For MoN (P6_3mc), which biaxial strain in the (0001) plane brings the strain normal to the plane to -0.548 %, within 0.100 %? We calculate it with PBEsol, using Quantum ESPRESSO. Only -2, -1, +1 and +2 % are possible settings for a run here.

The first calculation is at -2 %, and it gives 1.268 %.

We are too high at the moment. We know that a crystal that is stretched in a plane usually gets thinner across it. That points to +1 %, which gives -0.601 %. That is within the tolerance, so the search stops here.